**Tuning the volume per atom of La2ZnNiO6 (R-3) by strain along [0001] under uniaxial stress**

To find out which strain along [0001] under uniaxial stress brought the volume per atom of La2ZnNiO6 (R-3) to 11.297 Å³ (within 0.009 Å³), I did a series of calculations in VASP 6.6.1 with PBEsol. Only the settings -1.5, 0, +1.5 and +3 % were available for runs, so I could not check anything in between.

My first run was at 0 %. It gave 11.355 Å³. With the result too high, I used the fact that stretching a crystal usually gives it more volume to pick the side of the next step. -1.5 % gave 11.294 Å³.

With that run inside the tolerance, the search was complete after two runs. An interpolation between the calculated points gave about -1.43 % for exactly 11.297 Å³.